Which strain along [0001] under uniaxial stress gives NaLiTa2O6 (R3) a volume per atom of 11.60 Å³, to within 0.01 Å³? This is determined by calculations with PBE in VASP 6.6.1. No settings other than -1.5, -0.75, 0, +0.75 and +1.5 % can be run.

At 0 %, the result is 11.69 Å³. Because stretching a crystal usually gives it more volume, a value that is too high calls for a move toward -1.5 %. That run gives 11.60 Å³. This meets the target: -1.5 % gives 11.60 Å³.